# Search for a given maximum zone-centre phonon frequency without LO shift among crystals of the CdI2 type

The question addressed here is which of 10 crystals of the CdI2 type has a maximum zone-centre phonon frequency without LO shift of 250.2 cm⁻¹, within 8.0 cm⁻¹. The maximum zone-centre phonon frequency without LO shift is calculated for one candidate at a time with PET-OMat-S in UPET 0.3.1. For all candidates, the mean atomic mass is available beforehand and appears in the table that follows.

| candidate | mean atomic mass (u) |
|---|---|
| WMo2 | 125 |
| AgW2 | 159 |
| Co2Ag | 75 |
| BaSi2 | 64 |
| LiAg2 | 74 |
| CaSi2 | 32 |
| NiRu2 | 87 |
| SrSi2 | 48 |
| Al2Cd | 55 |
| V2N | 39 |

In crystals of the CdI2 type, a higher mean atomic mass has usually been associated with a lower maximum zone-centre phonon frequency without LO shift. This observation, limited to crystals of the CdI2 type, guides the order in which candidates are examined.

1. Starting with BaSi2, the calculated maximum zone-centre phonon frequency without LO shift amounts to 387.3 cm⁻¹.
2. The value lies above the target. The next candidate is therefore NiRu2, with a higher mean atomic mass of 87 u, and its calculation yields 240.6 cm⁻¹.
3. A straight line through the last two results places the target at a mean atomic mass of about 85 u. Among the remaining candidates, Co2Ag comes nearest, with 75 u, and gives 278.2 cm⁻¹.

Taken together with the guiding rule, the results place the mean atomic mass of the desired crystal between 75 u and 87 u, in keeping with the target of 250.2 cm⁻¹. No candidate yet to be examined has a mean atomic mass in this range, and the search therefore concluded without a result. Of the crystals computed, NiRu2 came closest, with 240.6 cm⁻¹.